# Solution: choosing one of the crystals with the Heusler structure that contain ruthenium by its Young's modulus

I want to find, among 15 crystals with the Heusler structure that contain ruthenium, one with a Young's modulus of 241.91 GPa within 8.00 GPa. Each candidate is calculated separately with PET-OMat-S in UPET. Earlier calculations give the formation energy of each candidate, as listed below.

```
candidate  formation energy (eV/atom)
ScTaRu2                        −0.595
TaFeRu2                        −0.158
Al2CoRu                        −0.631
NbRuMo2                         0.101
TaAlRu2                        −0.722
Ti2AlRu                        −0.437
VFeRu2                         −0.094
LiIn2Ru                        −0.132
AlCo2Ru                        −0.143
AlGaRu2                        −0.444
FeRu2Sn                         0.011
Ti2RuMo                        −0.382
LiGa2Ru                        −0.335
AlCuRu2                        −0.070
NbAlRu2                        −0.619
```

Among crystals with the Heusler structure that contain ruthenium, a higher formation energy has mostly gone with a lower Young's modulus in earlier results, and this guides my choice.

I start with FeRu2Sn, whose Young's modulus comes out as 220.61 GPa. Too low. I move to a lower formation energy and choose AlCuRu2 (−0.070 eV/atom), which gives 200.29 GPa. The value for AlCuRu2 moved the wrong way. The formation energy is clearly not the only thing that counts, and I continue. Since that falls short, I pick AlCo2Ru, with the lower formation energy of −0.143 eV/atom. Its result is 155.81 GPa. With AlCo2Ru I went further from the target, contrary to the rule of thumb. The formation energy alone does not decide the matter, and I go on. To bring the value up I need a lower formation energy, so I calculate AlGaRu2 (−0.444 eV/atom) and find 237.89 GPa. This crystal meets the requirement, and the search ends.